## Which strain along [010] under uniaxial stress gives Sr2LiGe3 (Pnnm) the wanted mean nearest-neighbour distance

At which strain along [010] under uniaxial stress does the mean nearest-neighbour distance of Sr2LiGe3 (Pnnm) reach 2.785 Å, within 0.002 Å? This is answered with MACE-MPA-0 calculations in MACE. The accessible settings are limited to -3, -2, -1 and 0 %, and no intermediate values can be run.

A first run at -3 % yields 2.781 Å. It is known that stretching a crystal usually moves its atoms apart. With the current value too low, the search moves to -2 %, and the run returns 2.792 Å. Between the neighbouring settings -3 % and -2 % lies the target of 2.785 Å, but neither result is within the tolerance. The nearest result belongs to -3 %, at 2.781 Å. Interpolating linearly between the two gives about -2.6 % as the point where the target would be reached.